Question: at which pressure does the density of Ga4SbN3 (P3m1) reach 6.24 g/cm³, within 0.01 g/cm³? We answer it with calculations using LDA in CP2K. The available settings are 0, 0.5, 1 and 2 GPa. There are no runs at any other setting.

We start at 0 GPa. That gives 6.20 g/cm³. We know that pressure raises the density. With the current value too low, that points to 0.5 GPa, and the run there gives 6.24 g/cm³. That meets the target of 6.24 g/cm³ within the tolerance, which ends the search.